At which share of W replaced by Au does W (bcc) have a mean nearest-neighbour distance of 2.83 Å, within 0.01 Å? To be answered by PBE calculations in VASP. Runs are available only at 0, 25, 50, 75 and 100 %.

First run at 100 % gives 2.86 Å. Result of the first run is above the target. That run already sat at the limit of the range, so the search can only move one way. 75 % gives 2.82 Å.

The result is close enough to 2.83 Å. Search ends. For reference: 2.83 Å exactly at about 81.3 % (interpolated).